The target is a density of 8.167 g/cm³ for SrCaMn2Bi4 (P4mm), within 0.005 g/cm³. I varied the strain along [100] under uniaxial stress and calculated each setting with PBEsol in SIESTA 5.4.2. I can only run it at -2.4, -1.2, 0, +1.2 and +2.4 %.

I started at +1.2 %. That gives 8.141 g/cm³. The current value is too low. The relevant fact here is that stretching a crystal usually lowers its density. Following it, the next setting is 0 %. That run gives 8.166 g/cm³. This one is within the tolerance. The search is finished.